## Hunting through crystals of four elements for a target effective hole mass

Which of 9 crystals of four elements has an effective hole mass of 0.335 mₑ, within 0.060 mₑ? I calculated the effective hole mass with PBEsol+U in VASP, one candidate at a time. The structures themselves come from an earlier relaxation with PBE.

I started from earlier calculations, which provide the band gap of every candidate, as listed below.

```
candidate     structure  band gap (eV)
LaGa2BiO6           R32          2.311
Zn3Cd4Te6Se         R3m          0.418
ZrHfGe2O8            Pm          1.738
Ca2Zn3Te3Se2        R3m          0.617
Zn5CdSeS5          P3m1          1.294
Mg2Zn3Te3Se2        R3m          0.728
TiSnPb2O6           R3m          2.561
LaSc2BiO6           R32          1.828
BaTi2SnO6          P4mm          1.794
```

Earlier results for crystals of four elements show that those with a larger band gap mostly have a larger effective hole mass, and I used this to guide my choice.

1. The first candidate is LaGa2BiO6, and its effective hole mass comes out as 1.498 mₑ.
2. The result is above the target, so I picked ZrHfGe2O8, whose band gap is smaller at 1.738 eV. It gives 1.784 mₑ.
3. The result for ZrHfGe2O8 moved away from the target, against the rule of thumb, so the band gap is not all that counts. I carried on with the search. Since the value is too high, I chose Mg2Zn3Te3Se2, with a band gap of 0.728 eV, which is smaller. The result is 0.302 mₑ.

That value is what I was looking for, so the search ends with this crystal.